Our aim is a density of 5.93 g/cm³ for GaInCu2O4 (P-3m1), within 0.01 g/cm³, by choosing the biaxial strain in the (10-10) plane. We find the right setting through PET-OMat-S calculations done with UPET 0.3.1. Only the following settings can be computed: 0, +0.8, +1.6 and +2.4 %.

A first run at +1.6 % gives a value of 5.99 g/cm³. The result is too high. Physics helps with the next choice here: stretching a crystal usually lowers its density. Following this, we move to +2.4 %, which gives 5.94 g/cm³. This value is close enough to the target, so the search is finished.